The aim is to identify which of 11 crystals of space group P2/m has a transverse speed of sound of 2.62 km/s, to within 0.10 km/s. The transverse speed of sound is calculated with MACE-MPA-0+D3(BJ) in MACE 0.3.16, one candidate at a time. For all candidates, the mean atomic mass is known in advance and is given below.

| candidate | mean atomic mass (u) |
|---|---|
| LiInBi4Sb4Te14 | 135 |
| Mg4TiSnO8 | 28 |
| BaSrAs4O12 | 40 |
| SrCaLi8B4O12 | 16 |
| Mg4ZrSnO8 | 31 |
| ScInCu2O4 | 44 |
| Mg4GeSnO8 | 30 |
| Al2GaInCu4O8 | 39 |
| As4Te4SeS | 92 |
| BaSrP4O12 | 30 |
| HfSi2GeO8 | 36 |

As earlier results for crystals of space group P2/m show, those with a higher mean atomic mass mostly have a lower transverse speed of sound, and this relationship informs the order in which candidates are examined. The search begins with Al2GaInCu4O8, for which the calculation gives 3.13 km/s. This value is too high, so a crystal with a higher mean atomic mass is considered next: ScInCu2O4, whose mean atomic mass is 44 u. It gives 2.57 km/s. The deviation from the target lies within the tolerance. This crystal is accordingly the one sought, found after two runs.